Aim: among 12 crystals of three elements, find one with an effective electron mass of 0.20 mₑ, within 0.04 mₑ. Candidates are calculated one by one with LDA in VASP 6.6.1. The structures used here were relaxed in advance at the r2SCAN level. The band gap of every candidate is already known from earlier calculations. The values are these.

\begin{tabular}{lr}
\hline
candidate & band gap (eV) \\
\hline
Rb3SiH7 (P4/mbm) & 2.48 \\
Cd5Te4Se (I-4m2) & 0.35 \\
YScO3 (Cm) & 3.71 \\
HfNiGe (half-Heusler) & 0.58 \\
AgAsN2 (I-42d) & 0.47 \\
CsCdCl3 (cubic perovskite) & 1.47 \\
YNbO4 (C2/m) & 3.32 \\
Tl2SeBr6 (Fm-3m) & 1.46 \\
SiGeO4 (P2) & 4.25 \\
K3SiBr7 (P4/mbm) & 1.73 \\
Al4AsP3 (Amm2) & 1.23 \\
Sc2Ge2O7 (C2/c) & 4.28 \\
\hline
\end{tabular}

For crystals of three elements, earlier results link a larger band gap with a larger effective electron mass in most cases. That trend steers the choice of candidate.

1. The first candidate is HfNiGe, with an effective electron mass of 0.60 mₑ.
2. That is too high, so next comes a crystal with a smaller band gap: Cd5Te4Se, at 0.35 eV. It gives 0.03 mₑ.
3. The result falls short. Choosing a larger band gap leads to AgAsN2 (0.47 eV), which gives 0.18 mₑ.

This is the crystal that was looked for, so the search ends here.